**Tuning the lattice parameter b of VCuBr2F (P2/m) by pressure**

For VCuBr2F (P2/m), the pressure is sought that gives a lattice parameter b of 3.67 Å to within 0.01 Å. Each setting is evaluated with PET-OMat-S in UPET. Runs can be carried out at 0, 2.5, 5 and 10 GPa, and at no other settings.

At 0 GPa, the initial calculation yields 3.72 Å. Given that pressure usually shortens the lattice parameters, and that the present value is too high, the setting 5 GPa follows. Its result is 3.59 Å.

A straight line through the last two runs reaches the target at about 1.9 GPa. The nearest available setting is 2.5 GPa, which gives 3.65 Å. The target 3.67 Å falls between the results for 0 GPa and 2.5 GPa, which are adjacent settings. Both miss the tolerance. Closest: 2.5 GPa, at 3.65 Å. A straight line between the two results crosses the target near 1.8 GPa.